We seek, among 12 point defects in crystals that contain tin, a crystal whose change in volume per atom is 6.1 % to within 0.2 %. Each candidate is calculated in turn using PBE+D3(BJ) in VASP 6.6.1. From earlier calculations, the candidates have the following distance to the site's neighbours:

\begin{tabular}{lrrr}
\hline
candidate & crystal structure & defect & mean distance to neighbours (Å) \\
\hline
SnSeS & P3m1 & N-doped, cell of 24 atoms & 2.218 \\
WSnSeS3 & P3m1 & Br-doped, cell of 24 atoms & 2.631 \\
TiSnS4 & P-3m1 & Se-doped, cell of 24 atoms & 2.585 \\
ZrSnSe4 & P-3m1 & Ti-doped, cell of 24 atoms & 2.592 \\
Sn2SeS3 & P3m1 & 16.7\% I & 3.098 \\
Sn4SeS7 & Cm & Br-doped, cell of 24 atoms & 2.866 \\
HfSnSe2S2 & Pm & La-doped, cell of 24 atoms & 3.004 \\
Pt2SnSe6 & C2/m & Br-doped, cell of 27 atoms & 2.675 \\
PtSn3Se8 & P2/m & Ga-doped, cell of 24 atoms & 2.636 \\
GeSn4Se5S5 & P3m1 & 25\% Bi & 2.841 \\
HfSnS4 & P-3m1 & Se-doped, cell of 24 atoms & 2.670 \\
PtSnSeS3 & Pm & Ti-doped, cell of 24 atoms & 2.489 \\
\hline
\end{tabular}

For point defects in crystals that contain tin, earlier results indicate that the change in volume per atom is mostly larger where the distance to the site's neighbours is larger. The choice of candidates follows this trend. We begin with Br-doped Pt2SnSe6 and obtain 0.5 %. The result is below target, so a larger distance to the site's neighbours is called for. Sn2SeS3 with 16.7% I has 3.098 Å and comes out at 6.2 %. This is the required crystal. The search took two runs.